This section searches for the shear strain between [1-100] and [11-20] that brings the maximum zone-centre phonon frequency without LO shift of C (P6_3/mmc) to 1559.83 cm⁻¹, to within 1.00 cm⁻¹, using rVV10 calculations in the unnamed code. For this question the available settings are 0, +1.12, +2.25 and +3.38 %. No other values can be computed.

The result of the first run, at +3.38 %, is 1573.41 cm⁻¹.

The search began at the edge of the available settings, where the result came out too high. This leaves one direction open, and the run with +1.12 % gives 1559.91 cm⁻¹. This is within the tolerance of the target, so the search ends after two runs.